The aim of this search is to identify, among 11 crystals of four elements, one whose minimum direct gap equals 1.889 eV to within 0.100 eV. Each candidate was calculated individually with GPAW at the WC level. Prior to these calculations, the geometries were optimised with r2SCAN. The following table gives the known mean atomic mass for every candidate.

```
candidate   structure  mean atomic mass (u)
SrTi2SnO6        Amm2                    40
Na3ScI4F2      I4/mmm                    66
Sr6BiPN2        Fm-3m                    79
ZrTiSn2O6        P4mm                    47
Cs2LiBiCl6      Fm-3m                    69
Zr2SiGeO8         I-4                    34
ZrTiPb2O6        P4mm                    65
Cs2CdPbBr6     P4/mmm                   106
GaInAsP           R3m                    73
ZrTiGe2O6        P4mm                    38
AlGaSbAs          R3m                    73
```

Previous results for crystals of four elements show a general tendency for the minimum direct gap to be smaller when the mean atomic mass is higher, and candidates were chosen with this in mind.

For ZrTiGe2O6, taken first, the result is 2.464 eV.

As the result exceeds the target, we turned to ZrTiSn2O6, whose mean atomic mass is higher (47 u). The calculated value is 1.922 eV.

This crystal is therefore the one sought, and the search ends here.